Searching crystals that contain titanium for a target maximum zone-centre phonon frequency without LO shift

Here we go through 9 crystals that contain titanium, calculating the maximum zone-centre phonon frequency without LO shift of one at a time with MACE-MPA-0 in MACE, until one reaches 705.44 cm⁻¹ within 10.00 cm⁻¹.

The mean nearest-neighbour distance of each candidate is known from previous calculations and is given in the table.

```
candidate           mean nearest-neighbour distance (Å)
TiAlRh (P3m1)                                      2.60
Ti7PdSi8 (Pm)                                      2.46
Ti3PdSi4 (Pm)                                      2.47
La2TiCoS6 (P4/mmm)                                 2.46
Ti3CoSi4 (Pm)                                      2.43
Hf2TiMoSi4 (Pmm2)                                  2.60
MgTiO3 (R3m)                                       1.88
TiGe (P6_3/mmc)                                    2.53
ZrTi2N3 (Immm)                                     2.14
```

The choice is guided by a trend seen in earlier results for crystals that contain titanium: a larger mean nearest-neighbour distance mostly means a lower maximum zone-centre phonon frequency without LO shift.

1. We start with La2TiCoS6, which gives 388.05 cm⁻¹.
2. This is too low, so we go to a crystal with a smaller mean nearest-neighbour distance: ZrTi2N3, whose mean nearest-neighbour distance is 2.14 Å. It gives 542.78 cm⁻¹.
3. Since the value is too low, we move to MgTiO3, which has a smaller mean nearest-neighbour distance (1.88 Å). The result is 706.91 cm⁻¹.

So this is the crystal that matches the target of 705.44 cm⁻¹, and the search ends.